Among 14 crystals that contain titanium, we want one with a minimum direct gap of 1.60 eV, accepting a deviation of up to 0.10 eV. The candidates are run one by one with PBEsol in CP2K. We start from the mean nearest-neighbour distance of each candidate, which earlier calculations provide:

```
candidate,structure,mean nearest-neighbour distance (Å)
PbTiO3,R3m,2.021
CaTiO3,cubic perovskite,2.087
CaTiO3,P4mm,1.988
HfTiO4,C2/m,1.946
HfTi2O6,C222,1.819
TiGe,zinc blende,2.513
RbKTiCl6,F-43m,2.594
TiS2,I-42d,2.267
Mg2TiO4,spinel,1.920
Hf2TiGeO8,P2/m,1.968
Ba3Ti2SnO9,P4/mmm,2.168
BaTiO3,cubic perovskite,2.164
BaNaTiBiO6,F-43m,2.162
ZrTiS4,P-4m2,2.480
```

We let earlier results guide the search. For crystals that contain titanium, those with a larger mean nearest-neighbour distance have mostly shown a smaller minimum direct gap.

The first candidate is HfTi2O6, and its minimum direct gap comes out as 3.82 eV. That is too high, so the next candidate should have a larger mean nearest-neighbour distance. We chose Ba3Ti2SnO9, whose mean nearest-neighbour distance is 2.168 Å, and it gives 1.94 eV. The last two results define a straight line that reaches the target at a mean nearest-neighbour distance of about 2.231 Å. Among those left, TiS2 is closest (2.267 Å), and its result is 1.72 eV. The result is above the target, which points to a crystal with a larger mean nearest-neighbour distance. Next is ZrTiS4 (2.480 Å), giving 0.28 eV. The search has ended without a match. Taken together, the results so far and the rule that guided the search place the wanted crystal at mean nearest-neighbour distance between 2.267 Å and 2.480 Å, but none of the untried candidates falls in that range. The nearest result came from TiS2, at 1.72 eV.